Finding the biaxial strain in the (001) plane that gives Hf2Ti2CN3 (Cm) a chosen volume per atom

The volume per atom of Hf2Ti2CN3 (Cm) is to be brought to 11.02 Å³, within 0.02 Å³, by choosing the biaxial strain in the (001) plane. r2SCAN calculations in VASP are used. Runs can be made at -0.8, 0, +0.8 and +1.6 % only.

The first run is made at +0.8 %. The result is 10.90 Å³.

The result so far was too low. Since stretching a crystal usually gives it more volume, the next run used +1.6 %. It gave 11.02 Å³. The value is within the tolerance of the target, so the search stopped.